Finding a target shear modulus among crystals of space group Cm that contain sulfur

We search 11 crystals of space group Cm that contain sulfur for a shear modulus of 17.37 GPa, within 0.30 GPa. The calculations use PET-OMat-S+D3(BJ) in UPET 0.3.1. One candidate is done at a time. Each candidate has a known formation energy from earlier work. The values are these:

| candidate | formation energy (eV/atom) |
|---|---|
| Sb4Te3S3 | −0.203 |
| Ga8Te2Se3S3 | −0.523 |
| Hf2Sn2Se5S3 | −0.952 |
| Al3Se2S | −0.734 |
| InBiS3 | −0.470 |
| In8Te2Se3S3 | −0.459 |
| WMoTe2S2 | −0.544 |
| Ga3InS4 | −0.675 |
| Al8Te2Se3S3 | −0.620 |
| Sn3SeS5 | −0.514 |
| ZnCd6Te6S | −0.394 |

For crystals of space group Cm that contain sulfur, a higher formation energy mostly goes with a lower shear modulus. We use this to pick the next candidate.

The first candidate is Ga8Te2Se3S3. Its shear modulus comes out at 15.87 GPa. The value falls short. The choice moves to a lower formation energy: Al8Te2Se3S3, at −0.620 eV/atom. It gives 12.82 GPa. With Al8Te2Se3S3 the result got worse, not better. So the formation energy is not the whole story. The search continues. Since the result is too low, the next candidate has a lower formation energy. This is Al3Se2S, with −0.734 eV/atom. Its result: 17.47 GPa. The result is within the tolerance. The search ends with this crystal.